Looking for the right transverse speed of sound among crystals of space group P4/mmm

We're looking among 15 crystals of space group P4/mmm for one with a transverse speed of sound of 1.8 km/s, to within 0.1 km/s. We work through them one by one, using PET-OMat-S in UPET. Let's start from what we have: the mean nearest-neighbour distance of every candidate, known from earlier calculations.

```
candidate    mean nearest-neighbour distance (Å)
Ru3WSi2                                   2.5426
V2FeRu                                    2.5311
In2CuSn                                   2.9771
SnPbTeS                                   3.1066
MnNi6Pd                                   2.5170
Ga3Co2Ir                                  2.5283
Al4CuIr5                                  2.5743
Mn4FeCo3                                  2.4518
Al3Co2Ir                                  2.5036
TiRu2W                                    2.6511
Nb3AlRu2                                  2.7678
Fe2Pd5Pt                                  2.7437
AlFe5Si4                                  2.3722
Al6Co3PtRu2                               2.5250
TiAl5Rh                                   2.5923
```

Looking at earlier results for crystals of space group P4/mmm, we see that a larger mean nearest-neighbour distance usually comes with a lower transverse speed of sound. That tells us where to look. Our first calculation is for TiAl5Rh, and it gives 4.0 km/s. The value being too high, the search turns to SnPbTeS, which has a larger mean nearest-neighbour distance (3.1066 Å). Its calculated value is 1.8 km/s. This one meets the target of 1.8 km/s within the tolerance, which makes it the crystal we were after.